Calculations with PBEsol, performed in VASP 6.6.1, are used to determine the share of P replaced by As at which InP (zinc blende) attains a density of 4.75 g/cm³, to within 0.04 g/cm³. The set of settings at which calculations were possible is limited to 0, 25, 50, 75 and 100 %.

At 25 %, the initial run yields 4.99 g/cm³. The value lies above the target. To establish the direction in which to proceed, a second run is made at 0 %, with the result 4.77 g/cm³. The result is therefore within the tolerance, and the search concludes.